We look for the biaxial strain in the (100) plane that brings the volume per atom of LaLuY2O6 (Cm) to 14.726 Å³ (tolerance 0.020 Å³), using MACE-MPA-0 in MACE. Runs are possible only at -0.75, 0, +0.75 and +1.5 %.

At 0 %, the first result is 14.611 Å³. The value so far is too low. Since stretching a crystal usually gives it more volume, the next run uses +1.5 %. It gives 14.827 Å³. A linear estimate places the target at about +0.80 %. Since +0.75 % is the nearest available setting, the next run uses it and gives 14.720 Å³. That is within the tolerance. The search ends after three runs.